# Screening crystals that contain beryllium for a target shear modulus

Among 8 crystals that contain beryllium, the one with a shear modulus of 106 GPa, within 2 GPa, was sought by calculating one candidate after another with r2SCAN+rVV10 in the unnamed plane-wave code. For each candidate, the mean nearest-neighbour distance is already known from previous calculations and is shown below.

| candidate | mean nearest-neighbour distance (Å) |
|---|---|
| Be3CoO4 (I-42m) | 1.691 |
| ZnBe3O4 (I-42m) | 1.690 |
| Be3CdO4 (I-42m) | 1.732 |
| MgBe3O4 (I-42m) | 1.692 |
| ZnBe3Te2SeS (Cm) | 2.275 |
| ZnBe3TeSe2S (Cm) | 2.241 |
| CaBe3O4 (I-42m) | 1.732 |
| Be3HgO4 (I-42m) | 1.747 |

For crystals that contain beryllium, previous results indicate that the shear modulus is mostly lower when the mean nearest-neighbour distance is larger, and the search made use of this.

The search begins with ZnBe3Te2SeS, which gives a shear modulus of 43 GPa. Being too low, the result leads to MgBe3O4, a candidate with a smaller mean nearest-neighbour distance of 1.692 Å. Its calculation gives 107 GPa. That matches 106 GPa within the tolerance, so this crystal is the one being looked for.